To find which of 14 crystals of three elements reaches a formation energy of -2.5439 eV/atom within 0.1000 eV/atom, calculations with PBEsol in the unnamed code are made candidate by candidate. Values of the mean nearest-neighbour distance for all candidates are available from earlier calculations and appear below.

```
candidate         mean nearest-neighbour distance (Å)
GePb4C3 (P-4m2)                                2.3653
LuNbO4 (I4_1/a)                                1.9424
ScB2N3 (P3m1)                                  1.6340
HfCdO3 (R3c)                                   2.0825
AuPd2Sn (P3m1)                                 2.7247
WSn3O8 (Immm)                                  2.0135
Co2Ni2Ag (R-3m)                                2.4414
SrCuGe3 (I4mm)                                 2.6097
ZnNiO2 (P-4m2)                                 1.9303
Sc2InN3 (P2_1/m)                               2.2225
Ag4PbP10 (R3m)                                 2.2927
Mg3ZnO4 (R-3m)                                 2.1070
Nb4As3P (P1)                                   2.5627
TiSiO4 (P2)                                    1.6744
```

Among crystals of three elements, a larger mean nearest-neighbour distance has mostly gone with a higher formation energy in earlier results, and this guides the search.

The search starts with AuPd2Sn, which gives -0.0182 eV/atom. Next, because the value is too high, comes HfCdO3, whose mean nearest-neighbour distance of 2.0825 Å is smaller. Its result is -2.5342 eV/atom. Since this is within the tolerance of the target value, this crystal is the one that was looked for, found after two runs.